# Crystals of space group P-43m with a given minimum direct gap

Which of 9 crystals of space group P-43m has a minimum direct gap of 3.43 eV, within 0.10 eV? The minimum direct gap is calculated for one candidate at a time with RPBE in Elk 10.4.9. All structures are those obtained by prior relaxation with PBEsol. For each candidate the mean atomic mass is known beforehand:

<table>
<tr><th>candidate</th><th>mean atomic mass (u)</th></tr>
<tr><td>VCu3Se4</td><td>69.7</td></tr>
<tr><td>VCu3S4</td><td>46.2</td></tr>
<tr><td>AlB3N4</td><td>14.4</td></tr>
<tr><td>Ga3InP4</td><td>56.0</td></tr>
<tr><td>Al4AsP3</td><td>34.5</td></tr>
<tr><td>InB3N4</td><td>25.4</td></tr>
<tr><td>Al3InP4</td><td>40.0</td></tr>
<tr><td>Al4SbP3</td><td>40.3</td></tr>
<tr><td>Al4P3N</td><td>26.9</td></tr>
</table>

For crystals of space group P-43m, earlier results indicate that the minimum direct gap mostly falls as the mean atomic mass rises: a higher mean atomic mass usually means a smaller minimum direct gap. This informs the selection.

For Ga3InP4, the first candidate, the minimum direct gap comes out as 1.36 eV. Since the value is too low, InB3N4 follows, with its lower mean atomic mass of 25.4 u. The result is 3.48 eV. This crystal meets the criterion, and the search concludes after two runs.